Search over biaxial strain in the (0001) plane for a target density in K3NaTe2O6 (P-3)

At which biaxial strain in the (0001) plane does K3NaTe2O6 (P-3) attain a density of 3.838 g/cm³, within 0.010 g/cm³? The question was addressed by a series of PBEsol calculations in VASP. Runs can be carried out at -3.6, -2.4, -1.2 and 0 % and at no other settings.

The search was started at −2.4 %, where a value of 3.919 g/cm³ was obtained.

It is known that stretching a crystal usually lowers its density. Because the current value is too high, −1.2 % was chosen next, and it yielded 3.839 g/cm³. With this result inside the tolerance, the search was concluded after two runs.